The question was at which share of Zn replaced by Cd MgZn3O4 (Pm) would have a mean nearest-neighbour distance of 1.974 Å, to within 0.002 Å. Calculations with WC in SIESTA 5.4.2 were used to answer it. Calculations could be done only for the settings 0, 16.7, 50, 83.3 and 100 %, and no values between or beyond these were available.

The search began at 83.3 %, with a result of 2.063 Å. The value was above the target. Since one run could not show the direction, a second run was made at 16.7 %, which gave 1.979 Å. The direction was right but the step was too small. A run further on, at 0 %, gave 1.973 Å. This was within the tolerance of the target, so the search ended. By interpolating between the runs, I estimated that exactly 1.974 Å would be reached at about 2.8 %.